**The share of Cl replaced by Br that gives CsPbCl3 (cubic perovskite) a chosen mean nearest-neighbour distance**

This entry finds the share of Cl replaced by Br at which the mean nearest-neighbour distance of CsPbCl3 (cubic perovskite) reaches 3.15 Å, within 0.01 Å. Calculations with r2SCAN in VASP 6.6.1 supply each value. Only the settings 0, 33.3, 66.7 and 100 % are available for this search.

Starting at 33.3 %, the calculation gives 3.10 Å. The result lies below the target. A second run at 0 % shows the direction and gives 3.07 Å.

The last two runs, joined by a straight line, point to about 89 %. The search takes 100 %, the nearest available, and obtains 3.22 Å. By a linear estimate from the last two runs, the target lies at about 53 %. At the nearest setting, 66.7 %, the result is 3.14 Å. This meets the target of 3.15 Å within the tolerance, so no further run follows.